For ZnS (P6_3mc), the biaxial strain in the (0001) plane is varied until the isotopically pure lattice thermal conductivity at 300 K reaches 27.2 W/(m K), within 0.9 W/(m K). Each value comes from PBEsol in VASP. Only the settings 0, +1.2, +2.4 and +3.6 % are available for runs.

The search begins at 0 %, with a result of 38.8 W/(m K). +1.2 % is tried next and gives 33.8 W/(m K). It was the only direction left, because the first run used an extreme setting and its value was too high.

A straight line through the two latest runs hits the target near +2.8 %, so the next run is at +2.4 %. It gives 27.3 W/(m K). The result lies within the tolerance, and the search ends after three runs.

The table below lists all runs described above, in the order in which they were made.

```
strain (%)  lattice thermal conductivity at 300 K, single isotopes (W/(m K))
0                                                                       38.8
1.2                                                                     33.8
2.4                                                                     27.3
```